Which of 11 crystals of space group Cmm2 that contain oxygen has a band gap of 3.8 eV, within 0.1 eV? To answer this, we calculate the band gap with HSE06@PBE in GPAW 26.7.0, one candidate at a time. These calculations start from structures that had been relaxed with r2SCAN, not with the method used for the values themselves. Each candidate's mean atomic mass is known in advance. The values are as follows.

| candidate | mean atomic mass (u) |
|---|---|
| Hf2SiGeO8 | 49 |
| ZrGeSn2O8 | 44 |
| SiGeSn2O8 | 39 |
| Mg2BiSb3O12 | 45 |
| WMoO6 | 47 |
| Si2GeSnO8 | 31 |
| Hf2NbIrO8 | 64 |
| Mg2Sb3AsO12 | 38 |
| HfGeSn2O8 | 51 |
| Ta2MoO8 | 53 |
| Sr2Ca2As2O | 60 |

The choice is guided by earlier results for crystals of space group Cmm2 that contain oxygen. In these, a higher mean atomic mass mostly comes with a smaller band gap. The search starts with WMoO6, which gives 2.8 eV. That is too low, so the next candidate should have a lower mean atomic mass: Mg2Sb3AsO12, at 38 u. It gives 3.0 eV. As the value falls short of the target, a crystal with a lower mean atomic mass is chosen next. This is Si2GeSnO8, at 31 u, and the result is 4.5 eV. After three runs, it is worth taking stock. The rule behind the search, together with the values computed so far, places the wanted mean atomic mass between 31 u and 38 u. None of the candidates left to try has a value in that interval, so the search stops at this point. Of the crystals computed, Si2GeSnO8 came closest, at 4.5 eV.